**Screening crystals that contain zirconium by maximum zone-centre phonon frequency without LO shift**

Question: which of 11 crystals that contain zirconium has a maximum zone-centre phonon frequency without LO shift of 467.66 cm⁻¹, within 20.00 cm⁻¹? We calculate the maximum zone-centre phonon frequency without LO shift with PET-MAD-S 1.6 in UPET, one candidate at a time. The table lists the mean nearest-neighbour distance of every candidate, taken from earlier calculations.

```
candidate,mean nearest-neighbour distance (Å)
ZrSe2 (P4_2/nmc),2.648
ZrTiSiGe (Pmm2),2.637
Zr2TiIn (P4/mmm),3.070
ZrTi3V2N6 (Pmm2),2.094
ZrSnSe2S2 (Cm),2.613
ZrHfSi2 (P2_1/m),2.571
Zr3Si3N8 (Pm),1.824
Zr2TiAl (P4/mmm),2.997
ZrHfC2 (R-3m),2.339
ZrVSi2 (Pmc2_1),2.486
ZrNiSn (half-Heusler),2.648
```

Among crystals that contain zirconium, a larger mean nearest-neighbour distance has mostly gone with a lower maximum zone-centre phonon frequency without LO shift in earlier results, so the search uses that.

ZrSnSe2S2 first. Its maximum zone-centre phonon frequency without LO shift is 320.71 cm⁻¹. Too low, so we go to a smaller mean nearest-neighbour distance: ZrHfC2 (2.339 Å), which gives 667.12 cm⁻¹. The last two results, on a straight line, point to a mean nearest-neighbour distance of about 2.497 Å. ZrVSi2 is closest with 2.486 Å and gives 467.61 cm⁻¹. This is the crystal that was sought, with a value matching 467.66 cm⁻¹.